This entry searches 8 crystals of two elements for a band gap of 4.6 eV. A deviation of 0.2 eV is accepted. Each candidate is calculated in turn with PBE0 in the unnamed code. The structures used here come from an earlier relaxation with PBE+D3(BJ).

The table gives the known mean atomic mass for every candidate.

| candidate | mean atomic mass (u) |
|---|---|
| WS2 (R3m) | 83 |
| InSe (R3m) | 97 |
| InS (R3m) | 73 |
| TiF4 (I4/mmm) | 25 |
| SnF4 (I4/mmm) | 39 |
| CrO3 (Ama2) | 25 |
| PbF4 (I4/mmm) | 57 |
| GeF4 (I4/mmm) | 30 |

This search draws on earlier results for crystals of two elements. In those, the band gap was mostly smaller when the mean atomic mass was higher. The next candidate is chosen accordingly.

First, InSe is calculated. It gives 1.5 eV.

The value is too low. The search moves to a lower mean atomic mass. For SnF4, with 39 u, the result is 6.1 eV.

The last two results, joined by a straight line, suggest a mean atomic mass of about 58 u. Among those left, PbF4 (57 u) is closest, and it gives 4.5 eV.

This crystal meets the target of 4.6 eV. The search ends here.